In this section I look for the biaxial strain in the (11-20) plane that brings the mean nearest-neighbour distance of W3Mo (R-3m) to 2.7364 Å, within 0.0009 Å, with calculations done in LAMMPS at the EAM level. Only the settings 0, +1.2, +2.4 and +3.6 % were available for the runs.

A first run was made at 0 % and gave 2.7407 Å. Run one used an end setting and came out too high. That leaves settings on one side only. Next is +2.4 %, which gives 2.7299 Å. A straight line through the last two runs reaches the target at about +1.0 %, so the next run was made at the nearest available setting, +1.2 %, which gives 2.7362 Å. Since this result lies within the tolerance, the search was complete after three runs.